Finding a crystal of the desired minimum direct gap among crystals of four elements

The question was which of 12 crystals of four elements had a minimum direct gap of 2.6 eV, within 0.2 eV. The minimum direct gap was calculated with LDA in SIESTA, one candidate at a time. The atomic positions and cells had been relaxed with PBEsol before the present calculations were made.

The table below lists the mean atomic mass of the candidates, which was known before the search began.

```
candidate	structure	mean atomic mass (u)
ZrTiPb2O6	I4mm	64.9
Li3Al2GaO6	C2/m	20.0
CaLi2GeO4	I-42m	23.8
Ba2HfTiO6	Amm2	59.7
ScAlGa2N4	P-42m	33.4
Na2Ga2Te3Se	Fmm2	80.9
Cs4CuRhC4	P-3m1	74.6
Al4GaIn3O12	R3	35.7
ScGa2BN4	Cm	31.4
Zn2GeSnN4	Pc	47.3
Sr2YNbO6	P4/mmm	45.3
K2TaNbO6	P4/mmm	44.8
```

Previous results had indicated that, among crystals of four elements, a higher mean atomic mass usually meant a smaller minimum direct gap, and candidates were chosen with this in view.

For Cs4CuRhC4, the first candidate, the minimum direct gap was 1.0 eV. Since the result was too low, the search moved to Zn2GeSnN4, a crystal with a lower mean atomic mass of 47.3 u. Its value was 1.0 eV. Too low a value led to CaLi2GeO4, whose mean atomic mass of 23.8 u was lower. The calculation gave 4.4 eV. A straight line through the last two results put the target at a mean atomic mass of about 36.2 u. Of the candidates left, Al4GaIn3O12 came nearest, at 35.7 u, and it gave 2.7 eV. It was thus the crystal that had been looked for, with a result matching the target of 2.6 eV.